This section asks which shear strain between [11-20] and [1-100] gives SnS2 (CdI2 type) a mean nearest-neighbour distance of 2.551 Å, within 0.001 Å, and answers it with PBE+D3(BJ) calculations in GPAW. Calculations can be done at 0, +1.5, +3 and +4.5 % and at no other setting.

The first run, at 0 %, gives 2.580 Å. A value that is too high at the outermost setting leaves a single direction open. The search therefore continues with +3 % and obtains 2.560 Å.

A straight line through the last two runs reaches the target at about +4.3 %. The nearest setting available is +4.5 %, which gives 2.551 Å. This is within the tolerance, and the search ends.